Which of 10 crystals that contain palladium has a maximum atomic spin moment of 0.730 μB, within 0.100 μB? To find out, we calculate the maximum atomic spin moment with PBEsol in VASP for one candidate after another. The crystal structures were relaxed beforehand with a different method, PBE.

We already have the density of states near the Fermi level of every candidate from earlier calculations. These values are:

| candidate | DOS within 0.2 eV of the Fermi level (states/eV per atom) |
|---|---|
| Fe3CoNiPd (Amm2) | 0.89 |
| CoNiPdPt (Pmmm) | 1.47 |
| MnFe2Pd3 (P2/m) | 0.64 |
| MnCoPdPt (Pmmm) | 1.20 |
| MnFePd6 (Fm-3m) | 0.85 |
| Ni3Pd (P6_3/mmc) | 2.06 |
| Fe3Co2Pd (Cmmm) | 1.03 |
| Co2Pd4SiGe2 (Pm) | 0.61 |
| Ni2Pd2Pt3 (R3m) | 1.69 |
| Ni5Pd3 (I4/mmm) | 1.69 |

The choice is guided by what earlier results show for crystals that contain palladium: where the density of states near the Fermi level is higher, the maximum atomic spin moment is mostly smaller.

We start with Ni2Pd2Pt3. Its maximum atomic spin moment is 0.866 μB. The result lies above the target, so the search moves to a higher density of states near the Fermi level. Ni3Pd, at 2.06 states/eV per atom, gives 0.684 μB. The search therefore ends with this crystal.